### Screening crystals that contain germanium for a target minimum direct gap

The aim is to find, among 14 crystals that contain germanium, one with a minimum direct gap of 2.2 eV, to within 0.1 eV. The minimum direct gap is calculated with MS2 in GPAW, one candidate at a time. Structures come from an earlier relaxation with rev-vdW-DF2. The mean atomic mass of each candidate is already known and is listed below.

```json
[
  {"candidate": "GeSnO2", "structure": "Cmc2_1", "mean atomic mass (u)": 55.8},
  {"candidate": "Ge2SeS", "structure": "P2_1/m", "mean atomic mass (u)": 64.1},
  {"candidate": "Ge4TeSe2S", "structure": "Pm", "mean atomic mass (u)": 76.0},
  {"candidate": "ScGe2SbS5", "structure": "P3m1", "mean atomic mass (u)": 52.5},
  {"candidate": "ZnGeO2", "structure": "P4/nmm", "mean atomic mass (u)": 42.5},
  {"candidate": "GeSnSb4Te8", "structure": "P2/m", "mean atomic mass (u)": 121.4},
  {"candidate": "GeSnS2", "structure": "Pmc2_1", "mean atomic mass (u)": 63.9},
  {"candidate": "Sc2Ge2Te5", "structure": "P-3m1", "mean atomic mass (u)": 97.0},
  {"candidate": "GeSnO2", "structure": "Pmc2_1", "mean atomic mass (u)": 55.8},
  {"candidate": "CdGeSb2Te5", "structure": "P3m1", "mean atomic mass (u)": 118.5},
  {"candidate": "GeS", "structure": "Pnma", "mean atomic mass (u)": 52.3},
  {"candidate": "Ge4TeSeS2", "structure": "Pm", "mean atomic mass (u)": 70.2},
  {"candidate": "GeSnO2", "structure": "P4mm", "mean atomic mass (u)": 55.8},
  {"candidate": "Sc4GeTe7", "structure": "P-3m1", "mean atomic mass (u)": 95.5}
]
```

The choice is guided by earlier results for crystals that contain germanium: where the mean atomic mass is higher, the minimum direct gap is mostly smaller.

First comes Ge2SeS. Its minimum direct gap is 1.2 eV. Below target. Next is ZnGeO2, whose mean atomic mass is lower, at 42.5 u. It returns 2.1 eV. This crystal is the one sought, and the search ends.